# Identification of a crystal with a given mean nearest-neighbour distance among crystals that contain gallium

This section searches 15 crystals that contain gallium for a mean nearest-neighbour distance of 1.45 Å within 0.02 Å, calculating one candidate at a time with r2SCAN in the unnamed code.

Known values of the mean atomic mass for the candidates are as follows.

```
candidate   structure  mean atomic mass (u)
ScAlGa4N6          Cm                 36.24
Ga5AsP3N          R3m                 53.05
ScGaN2O8          P-4                 22.56
AlGa2InO6          Cm                 37.72
Ga4P3N            R3m                 48.23
AlGa2AsN2        Imm2                 44.89
Sc3Ga2InN6         Cm                 39.43
Ga3SbAsP         P3m1                 72.80
AlGaInSb3        Imm2                 96.13
GaInS3           C2/m                 56.14
AlGa3O6            R3                 33.21
LuGa3O6            R3                 48.01
AlGa2InAs4         Cm                 72.62
Al2GaAs2P          Cm                 50.75
Al3GaO6           R-3                 24.67
```

For crystals that contain gallium, previous calculations indicate that the mean nearest-neighbour distance is mostly larger where the mean atomic mass is higher. The candidates are selected on this basis.

Starting with AlGa3O6, one obtains 1.90 Å.

Being above the target, the result points to a crystal with a lower mean atomic mass. For ScGaN2O8, with 22.56 u, the calculation gives 1.46 Å.

This is the crystal that was looked for, and the search stops here.